### Determination of the biaxial strain in the (0001) plane at which Ru (hcp) attains a target c-axis product of resistivity and mean free path

It was to be determined at which biaxial strain in the (0001) plane the c-axis product of resistivity and mean free path of Ru (hcp) comes to 3.875 ×10⁻¹⁶ Ω m² within 0.009 ×10⁻¹⁶ Ω m². Calculations were performed with VASP 6.6.1 at the PBE level. Calculations can be performed only at the following settings: 0, +1, +2 and +3 %.

Initially, 0 % was used, and 3.856 ×10⁻¹⁶ Ω m² was obtained. A value below the target was obtained in the first run, which used a setting at one end of the range. The search is therefore continued on the one remaining side, with +2 %. The result is 3.953 ×10⁻¹⁶ Ω m². As the results at 0 % and +2 % enclose the target, a run at +1 % was carried out next. The result was 3.899 ×10⁻¹⁶ Ω m². Between 0 % and +1 %, which are neighbours among the available settings, the target of 3.875 ×10⁻¹⁶ Ω m² is passed, but neither of their results falls within the tolerance. The result closest to the target is that of 0 %, with 3.856 ×10⁻¹⁶ Ω m². By a straight line between the two results, the target would be reached at about +0.4 %.